It is asked at which biaxial strain in the plane normal to [001] the volume per atom of BP (zinc blende) reaches 11.67 Å³, within 0.03 Å³. The question is answered by calculations with r2SCAN in the unnamed code. The settings open to calculation are restricted to -3, -2.5, -2, -1, -0.5 and 0 %.

The search is begun at −3 %, where 11.11 Å³ is obtained.

The value obtained so far is too low. Since stretching a crystal usually gives it more volume, the next run is made at −1 %, which gives 11.48 Å³.

A straight line through the last two runs reaches the target at about +0.03 %. The nearest available setting is 0 %, which gives 11.67 Å³.

This is within the tolerance, and the search ends.